Out of 11 sheets that contain tungsten, which one comes to a minimum direct gap of 1.841 eV, within 0.030 eV? We check the candidates one after another with r2SCAN+D3(BJ) in GPAW 26.7.0.

Earlier calculations already give the mean nearest-neighbour distance of each candidate, as listed below.

```
candidate          form  mean nearest-neighbour distance (Å)
WS2            2 layers                                 2.41
W2Se3S     single layer                                 2.47
WSeS       single layer                                 2.45
WMoSe4     single layer                                 2.53
WTeSe          3 layers                                 2.60
WMoTe4     single layer                                 2.73
W2TeS3     single layer                                 2.45
W3MoSeS7   single layer                                 2.41
WAsBr      single layer                                 2.58
WTeS       single layer                                 2.52
WSe2           2 layers                                 2.53
```

The choice is guided by a pattern seen earlier in sheets that contain tungsten. Those whose mean nearest-neighbour distance is larger mostly have a smaller minimum direct gap. The first candidate is WTeS, with a minimum direct gap of 1.691 eV. The value lies below the target. A crystal with a smaller mean nearest-neighbour distance should help, so W2Se3S (2.47 Å) is next, giving 1.746 eV. The result is below the target, so we turn to a crystal with a smaller mean nearest-neighbour distance, namely WSeS (2.45 Å), which gives 1.846 eV. This is the crystal we were looking for.